### The density of PdTe2 (Pa-3) as a function of share of Te replaced by Se: locating the target

We want the share of Te replaced by Se at which the density of PdTe2 (Pa-3) comes to 7.759 g/cm³, give or take 0.030 g/cm³, and we are finding it with r2SCAN in the unnamed code. Only 0, 37.5, 50, 87.5 and 100 % are open to us as settings for the runs.

At 100 %, the starting point, the result is 7.240 g/cm³. A value that is too low from the very end of the range narrows things down to one side. Our next run therefore used 87.5 %, and it returned 7.343 g/cm³. Drawing a straight line through the last two results puts the target near 37 %. We ran the closest available setting, 37.5 %, and got 7.756 g/cm³. With that inside the tolerance, we can stop. The search used three runs altogether.

All runs from this round are collected below, oldest first.

| share replaced (%) | density (g/cm³) |
|---|---|
| 100 | 7.240 |
| 87.5 | 7.343 |
| 37.5 | 7.756 |